Here the task is to find, among 11 crystals of space group Cm, a crystal whose formation energy is -2.252 eV/atom, with a tolerance of 0.100 eV/atom. Each candidate is calculated separately with r2SCAN, running VASP. I start from the mean nearest-neighbour distance of the candidates, which is known from earlier calculations:

```
candidate    mean nearest-neighbour distance (Å)
Zr2Ti2SeS7                                 2.441
MnH4BrClO2                                 1.397
HfAl2MoO8                                  1.827
In2SiGeO7                                  1.757
Au4AsP5                                    2.276
Sc2Al3InN6                                 2.072
Si5Ge5Sn2                                  2.444
Si5Ge6Sn                                   2.412
MgZnSi2GeO8                                1.710
AlGa2InP3N                                 2.166
Hg4Te3Se                                   2.772
```

Earlier results tell me that, for crystals of space group Cm, the formation energy mostly follows the mean nearest-neighbour distance. This guides which candidate I try next. Starting with Si5Ge6Sn, I get 0.046 eV/atom. Too high, then. I move to MgZnSi2GeO8, whose mean nearest-neighbour distance is smaller at 1.710 Å, and get -2.472 eV/atom. A straight line through the last two results puts the target at a mean nearest-neighbour distance of about 1.771 Å. Of the crystals left, In2SiGeO7 comes nearest, at 1.757 Å, and it gives -2.199 eV/atom. The result lies within the tolerance of the target, which makes this the crystal I wanted.